Exercise: find the pressure for which the change in volume per atom of WSe2 (P6_3/mmc) equals -0.854 % to within 0.100 %. We use LDA, as implemented in SIESTA. The calculations are limited to the settings 0.5, 1, 1.5 and 2 GPa.

We begin at 1 GPa. The result is -1.608 %. We are below the target. To find the direction, we make a second run at 2 GPa. It yields -3.008 %.

A straight line through the last two runs reaches the target at about 0.46 GPa. The nearest available setting is 0.5 GPa. It gives -0.877 %. That is close enough to -0.854 %. No further run is needed.